Identification of a crystal with a target minimum direct gap among crystals of space group C2 that contain oxygen

The aim was to find which of 11 crystals of space group C2 that contain oxygen has a minimum direct gap of 6.39 eV to within 0.20 eV. Candidates were calculated one after another with VASP 6.6.1 at the G0W0@PBE level. The structures used here were obtained from a preceding relaxation with r2SCAN.

The table below summarizes the mean atomic mass of the candidates, which was known prior to the search.

```
candidate  mean atomic mass (u)
CdGe2SnO7                 44.40
Si2SnO6                   30.10
ZnGe2SnO7                 40.12
Si2CO6                    18.24
Si3GeO8                   23.74
GeSnO4                    42.56
TiSi2O6                   22.23
YScSi2O7                  27.46
Si2GeSnO8                 31.29
SiGe3O8                   31.16
Si2GeO6                   24.98
```

Candidates were selected with the help of earlier results for crystals of space group C2 that contain oxygen, which show that a higher mean atomic mass mostly coincides with a smaller minimum direct gap. The calculation for ZnGe2SnO7, chosen as the first candidate, yielded 4.28 eV. The value being below the target, the next candidate was Si2SnO6, which has a lower mean atomic mass (30.10 u). It gave 6.43 eV. This crystal is therefore the one that was sought, and the search was ended.